# Crystals of three elements: screening by volume per atom

10 crystals of three elements. Looking for a volume per atom of 13.27 Å³ (within 0.80 Å³). One calculation per candidate, LDA in Quantum ESPRESSO. Candidates and their mean atomic mass, known in advance:

```
candidate,structure,mean atomic mass (u)
Ga5PbP4,R3m,67.97
CdHg3Te4,P-43m,153.07
Li2InPt,F-43m,80.95
SrPt2O6,P-31m,63.75
ZnCdO2,R3m,52.45
Mg6SeS5,P3m1,32.09
ZrTiSe4,P-4m2,75.83
TiPbO4,Cmmm,53.18
MnFeNi6,P4/mmm,57.87
Sr2FeI6,Fm-3m,110.28
```

We pick using a trend seen before in crystals of three elements. Those with a higher mean atomic mass mostly have a larger volume per atom. The trend is not assumed beyond crystals of three elements.

Run 1 is TiPbO4. Its volume per atom comes out at 11.83 Å³. Under target, so higher mean atomic mass next. Candidate MnFeNi6, mean atomic mass 57.87 u. Result: 10.33 Å³. MnFeNi6 breaks the trend. Cannot rely on mean atomic mass alone. Search goes on. Under target, so higher mean atomic mass next. Candidate Ga5PbP4, mean atomic mass 67.97 u. Result: 21.16 Å³. From the last two results, a straight line points to a mean atomic mass of about 60.61 u. Ran SrPt2O6 (63.75 u): 13.42 Å³. This crystal is the one we wanted. Search done after four runs.